Data on crystals of space group I-4: selection by density

Which of 17 crystals of space group I-4 has a density of 3.05 g/cm³, within 0.20 g/cm³? The density is calculated for one candidate at a time, with r2SCAN in VASP.

Known values of the mean atomic mass for the candidates are given in the following table.

```
candidate,mean atomic mass (u)
InAsS4,53
ZnAgPO4,38
Ba2WTeO8,60
MgAg2SnTe4,109
InCu2BS4,48
TiHg2Se4,109
Mg2SiSnAs4,62
Zn2SiSnBi4,139
ZnAl2Se4,62
AlCd2CuSe4,79
GaAsS4,45
Li2AlInSe4,59
BaCaWPbO6,66
LiSiBSe4,52
GaCuSiSe4,68
Be2SiGeP4,30
CoAg2SiTe4,102
```

For crystals of space group I-4, earlier results indicate that the mean atomic mass and the density mostly rise together. Candidates were therefore chosen on this basis.

1. The first candidate is InAsS4, and its density comes out as 3.34 g/cm³.
2. A crystal with a lower mean atomic mass is required, as the last value is too high. GaAsS4, whose mean atomic mass is 45 u, yields 3.13 g/cm³.

The target 3.05 g/cm³ is thereby met, so this crystal was taken as the one looked for.